The question is which share of Cu replaced by Li brings the density of VCu3S4 (P-43m) to 2.2 g/cm³, within 0.1 g/cm³. Each run uses PBEsol in SIESTA. Only the settings 0, 33.3, 66.7 and 100 % are available for runs.

The search starts at 33.3 % and gets 3.1 g/cm³.

The value exceeds the target, and the right direction is not yet clear. At 66.7 %, the result is 2.3 g/cm³.

That is close enough to 2.2 g/cm³, within tolerance, so no further run is made.